Calculations with LDA in Quantum ESPRESSO are carried out at several settings of strain along [0001] under uniaxial stress in order to determine where the minimum direct gap of GaN (wurtzite) reaches 1.562 eV, within 0.010 eV. The crystal structures used in these calculations had previously been relaxed with PBE. Calculations are available only at the following settings: -2, -1, 0, +1 and +2 %.

Starting at 0 %, the value obtained is 1.745 eV.

The value exceeds the target, but one run alone does not indicate the direction of change. A second calculation at +1 % gives 1.659 eV.

From the last two points, a linear estimate puts the target at roughly +2.1 %. Using +2 %, the nearest available setting, the calculation gives 1.568 eV.

This result is within the tolerance, and the search ends after three runs.